The aim is to find, among 10 crystals of space group P3m1, one with a cohesive energy of 3.33 eV/atom, within 0.10 eV/atom. Candidates are calculated one by one with r2SCAN in VASP. The mean atomic mass is already known for every candidate:

<table>
<tr><th>candidate</th><th>mean atomic mass (u)</th></tr>
<tr><td>AgGaS2</td><td>60.4</td></tr>
<tr><td>Si4SnC5</td><td>29.1</td></tr>
<tr><td>AlInSbAs</td><td>84.6</td></tr>
<tr><td>Si4GeC5</td><td>24.5</td></tr>
<tr><td>LiInTe2</td><td>94.2</td></tr>
<tr><td>LiAlTe2</td><td>72.3</td></tr>
<tr><td>AlAgSe2</td><td>73.2</td></tr>
<tr><td>AlAgS2</td><td>49.7</td></tr>
<tr><td>GaAlN2</td><td>31.2</td></tr>
<tr><td>GaAgO2</td><td>52.4</td></tr>
</table>

For crystals of space group P3m1, earlier results show mean atomic mass and cohesive energy mostly moving in opposite directions. A higher mean atomic mass therefore points to a lower cohesive energy. Candidate one is AlAgS2, at 3.93 eV/atom. Too high, so the search moves to a higher mean atomic mass and takes GaAgO2 (52.4 u), which yields 4.18 eV/atom. For GaAgO2, the result moved away from the target. The mean atomic mass is only a rough guide, and another candidate comes next. A higher mean atomic mass should lower the result, so LiAlTe2 (72.3 u) follows and gives 3.14 eV/atom. This is too low, so the next candidate has a lower mean atomic mass: AgGaS2, at 60.4 u. It gives 3.39 eV/atom. That matches the target of 3.33 eV/atom, so this is the crystal sought. The search ends after four runs.